Suppose we want the electron affinity of Bi2Te3 (single layer) to be 4.94 eV, within 0.02 eV. At which biaxial strain in its plane does this happen? We find out through calculations with LDA, run in SIESTA. Only 0, +0.75, +1.5 and +2.25 % are available as settings for the runs, and any answer must be chosen from among them.

To get started, we calculate at 0 % and obtain 4.59 eV.

Since the first run sat at the edge of the available settings and its value was too low, all remaining candidates lie on one side. Of these, +1.5 % comes next, and it gives 4.84 eV.

A straight line through the last two runs reaches the target at about +2.10 %. The nearest setting available is +2.25 %, and it gives 4.95 eV.

That result is close enough to the target, 4.94 eV, and the search ends after three runs.